# Finding the pressure that gives Al3InAs4 (P-43m) a target electronic permittivity

The task was to determine at which pressure Al3InAs4 (P-43m) has an electronic permittivity of 10.271 to within 0.030. I answered it with PBEsol runs in VASP 6.6.1. Calculations can be carried out at 0, 1.5, 3 and 6 GPa and at no other setting.

I began with a run at 0 GPa, which gave 10.663.

Because the first result was too high at the extreme setting, only one side of the range is left to search. I took 3 GPa next and obtained 10.289. The result lies within the tolerance of the target, so no further runs are needed.